Progress on screening crystals of space group I-4m2 by minimum optical phonon frequency

The aim here is to find, among 9 crystals of space group I-4m2, one with a minimum optical phonon frequency of 57.80 cm⁻¹ to within 2.00 cm⁻¹. Each candidate gets its own LDA calculation in the unnamed plane-wave code, one after the other.

The table below collects the bulk modulus of each candidate, taken from earlier calculations.

```
candidate   bulk modulus (GPa)
Si2Ge3C                  103.4
YNbSiGeO8                217.9
Si2Sn3C                   79.2
CaCoNiSn2                 87.8
Si2Pb3C                   60.8
Sc2SeO2                  132.2
CaCoNiSi2                126.8
NbAlSiGeO8               238.2
ScNbSiGeO8               230.2
```

In earlier results for crystals of space group I-4m2, those with a higher bulk modulus have tended to show a higher minimum optical phonon frequency, and we use that to choose the next candidate.

Our first calculation, for CaCoNiSi2, gives 198.72 cm⁻¹. That is too high, so we moved to a crystal with a lower bulk modulus: Si2Pb3C, at 60.8 GPa. It gives 35.12 cm⁻¹. A linear estimate from the last two results points to a bulk modulus near 69.9 GPa. The nearest remaining candidate is Si2Sn3C (79.2 GPa), which gives 58.10 cm⁻¹. With that, we have found the crystal we wanted, and no further candidates need checking.